At which share of Hf replaced by Ti does the density of Hf4ZnAu (C2/m) reach 13.6 g/cm³ within 0.3 g/cm³? Determined by calculations with PET-OMat-S in UPET 0.3.1. The available settings are limited to 0, 25, 50, 75 and 100 %.

First run at 25 % gives 12.1 g/cm³.

Too low. One run does not show which way to go, so a second run at 50 %: 10.7 g/cm³.

Wrong way. Run at 0 % on the opposite side gives 13.4 g/cm³.

That matches 13.6 g/cm³ within tolerance, and the search stops here, after three runs.